## Identifying a crystal with a required volume per atom among crystals with the rock-salt structure

This section describes a search among 16 crystals with the rock-salt structure for a volume per atom of 39.25 Å³ (tolerance 1.00 Å³). Candidates were calculated sequentially with PBE+D3(BJ) in the unnamed plane-wave code.

The candidates and their known mean atomic mass are as follows.

```
candidate  mean atomic mass (u)
CsCl                       84.2
CoO                        37.5
GaAs                       72.3
NaF                        21.0
CoH                        30.0
CaS                        36.1
SnTe                      123.2
TlBr                      142.1
NaCl                       29.2
TiC                        29.9
SnSe                       98.8
LaP                        84.9
SnS                        75.4
BiTe                      168.3
BaS                        84.7
MgSe                       51.6
```

Among crystals with the rock-salt structure, a higher mean atomic mass has in earlier results mostly gone with a larger volume per atom. The selection of candidates was guided accordingly.

The calculation for CaS, the first candidate, gives 22.35 Å³.

The value lies below the target. The next candidate, SnSe, has a higher mean atomic mass of 98.8 u and yields 26.70 Å³.

Since the result is too low, a candidate with a higher mean atomic mass was selected, namely TlBr (142.1 u), which gives 38.91 Å³.

The search thus ends with this crystal, whose value agrees with the target of 39.25 Å³ within the tolerance.